Which of 10 crystals of four elements has a band gap of 3.4 eV, within 0.2 eV? Candidates are calculated one at a time with HSE06 in VASP 6.6.1. All crystal structures had previously been relaxed using PBEsol.

Below, each candidate is listed with its known mean atomic mass.

| candidate | structure | mean atomic mass (u) |
|---|---|---|
| ScAlIn2N4 | R3m | 45 |
| Ba2TiPbO6 | P4mm | 63 |
| ScGaAs2O8 | P-4 | 33 |
| ZnPbAsP | P3m1 | 95 |
| SnPb2Te2S | P-3m1 | 137 |
| LaCN2Cl | P2_1/m | 43 |
| Hg4TeSe2S | P3m1 | 140 |
| Ca2TiSnO6 | Fm-3m | 34 |
| Cd4TeSe2S | P-42m | 96 |
| Sr2CaPbO | P4/mmm | 88 |

We rely on a trend found in earlier results for crystals of four elements. A higher mean atomic mass there mostly comes with a smaller band gap. This trend informs which candidate to try.

The first calculation, for Ca2TiSnO6, gives 4.9 eV. The result is above the target. A higher mean atomic mass is chosen next: Ba2TiPbO6, with 63 u, which gives 2.5 eV. The last two results, joined by a straight line, point to a mean atomic mass of about 52 u. ScAlIn2N4 is nearest among those left (45 u) and gives 2.8 eV. Since the value is too low, LaCN2Cl is taken next for its lower mean atomic mass of 43 u. The result is 4.7 eV. By the search rule and the results so far, the wanted crystal should have a mean atomic mass from 43 u to 45 u. Among the untried candidates, none has a mean atomic mass in this range. The search therefore ends here. The closest result is 2.8 eV, obtained for ScAlIn2N4.